**Finding a crystal with the right density of states near the Fermi level among crystals that contain titanium**

Here there are 12 crystals that contain titanium, and the goal is the one whose density of states near the Fermi level comes to 1.64 states/eV per atom, within 0.04 states/eV per atom. Each candidate is calculated separately with PBEsol, using VASP 6.6.1. Earlier calculations provide the mean nearest-neighbour distance for all of the candidates, collected in this table:

```json
[
  {"candidate": "ZrTiCu2 (Amm2)", "mean nearest-neighbour distance (Å)": 2.567},
  {"candidate": "TiTaSiC3 (Imm2)", "mean nearest-neighbour distance (Å)": 2.075},
  {"candidate": "Ti2AlCo (P4/mmm)", "mean nearest-neighbour distance (Å)": 2.664},
  {"candidate": "TiSi (I-4m2)", "mean nearest-neighbour distance (Å)": 2.490},
  {"candidate": "TiSn2BiO6 (Fm-3m)", "mean nearest-neighbour distance (Å)": 2.151},
  {"candidate": "Ti2TaNbSi4 (Pmm2)", "mean nearest-neighbour distance (Å)": 2.585},
  {"candidate": "Ti2VW2N5 (I4mm)", "mean nearest-neighbour distance (Å)": 2.075},
  {"candidate": "TiNiCuW (P4mm)", "mean nearest-neighbour distance (Å)": 2.522},
  {"candidate": "ZrHfTi2N4 (Pmm2)", "mean nearest-neighbour distance (Å)": 2.166},
  {"candidate": "Ti2SeS (Imm2)", "mean nearest-neighbour distance (Å)": 2.496},
  {"candidate": "HfTiNb2N4 (Pmm2)", "mean nearest-neighbour distance (Å)": 2.161},
  {"candidate": "TiMo (CsCl type)", "mean nearest-neighbour distance (Å)": 2.706}
]
```

For crystals that contain titanium, earlier results show that the mean nearest-neighbour distance and the density of states near the Fermi level mostly rise together, with a larger mean nearest-neighbour distance going along with a higher density of states near the Fermi level, and that guides the search.

The first calculation is for ZrHfTi2N4, and the result is 0.27 states/eV per atom. We're below the target, so we pick Ti2AlCo, whose mean nearest-neighbour distance of 2.664 Å is larger. That gives 1.22 states/eV per atom. Since that is too low, TiMo, with a larger mean nearest-neighbour distance of 2.706 Å, is next. Result: 1.67 states/eV per atom. That settles it: this crystal is the one we were looking for.